Screening crystals that contain oxygen for a target minimum direct gap

Among 10 crystals that contain oxygen, we look for one with a minimum direct gap within 0.2 eV of 6.0 eV. Calculations with PBEsol+D3(BJ) in SIESTA 5.4.2 are run for one candidate at a time.

For each candidate the formation energy is already known from earlier calculations:

```
candidate	structure	formation energy (eV/atom)
Li3SbO4	P-43m	-1.36
ZnGeO3	R-3	-1.80
LuOF	R-3m	-4.02
Al2O3	C2/m	-3.12
Ga2O3	Cmcm	-1.80
Al2O3	R-3	-3.11
Si3GeO8	Cmmm	-2.57
H13C16NO2	P-1	-0.15
CdSnO3	R32	-1.51
CdSnO2	P2_1/m	-1.16
```

Among crystals that contain oxygen, a higher formation energy mostly goes with a smaller minimum direct gap, according to earlier results. We use this to choose the next candidate.

First, H13C16NO2 is calculated. The result is 0.6 eV. To bring the value up, we pick a crystal whose formation energy is lower: Al2O3 (R-3), at -3.11 eV/atom. The result is 5.9 eV. This is the crystal we were looking for, so the search ends here.